We seek the biaxial strain in the (0001) plane at which TiTaSi2 (R-3m) has a density of 7.257 g/cm³, to within 0.007 g/cm³, and we use PBEsol in GPAW 26.7.0 to find it. The setting must come from the list -3, -2, -1 and 0 %, as these are the only values at which a run is possible.

A first calculation at -2 % returns 7.334 g/cm³. So far the value is too high. Given that stretching a crystal usually lowers its density, the search turns to -1 %, where the calculation yields 7.286 g/cm³.

The last two runs, joined by a straight line, point to roughly -0.4 %. We choose 0 %, the nearest available setting, and find 7.253 g/cm³. With this value inside the tolerance, the search stops. It takes three runs in all.

For reference, the next table gathers all of these runs in the sequence in which they were performed.

```
strain (%)  density (g/cm³)
-2                    7.334
-1                    7.286
0                     7.253
```